### Finding the biaxial strain in the (0001) plane that gives Cd2SeS (P3m1) the wanted minimum direct gap

Goal: find the biaxial strain in the (0001) plane at which Cd2SeS (P3m1) has a minimum direct gap of 0.634 eV, give or take 0.006 eV. Method: PBE in PySCF. The settings we could run are -3.6, -2.4, -1.2 and 0 %. Nothing in between was computed.

Starting at 0 % gives 0.663 eV. First run: an extreme setting, and the value is too high. There is nothing further out in that direction, so the search moves the other way. -2.4 % gives 0.595 eV. Drawing a straight line through the last two results puts the target near -1.0 %. I ran the nearest setting, -1.2 %, and got 0.637 eV. Close enough to the target of 0.634 eV. Done after three runs.

Below is the full list of runs, in the order I made them.

| strain (%) | minimum direct gap (eV) |
|---|---|
| 0 | 0.663 |
| -2.4 | 0.595 |
| -1.2 | 0.637 |